## Finding the right biaxial strain in the (0001) plane for a chosen volume per atom in SiC (P6_3mc)

We look for the biaxial strain in the (0001) plane that gives SiC (P6_3mc) a volume per atom of 10.59 Å³, within 0.01 Å³. Each run is a PET-OMat-S calculation in UPET 0.3.1. Runs were possible at a fixed set of settings only. These were 0, +0.5, +1 and +1.5 %.

The first run is at 0 %. It gives 10.49 Å³. The current value is too low. Here the physics helps, since stretching a crystal usually gives it more volume. The next setting is therefore +0.5 %. It gives 10.59 Å³. The value is within the tolerance. No further runs are needed.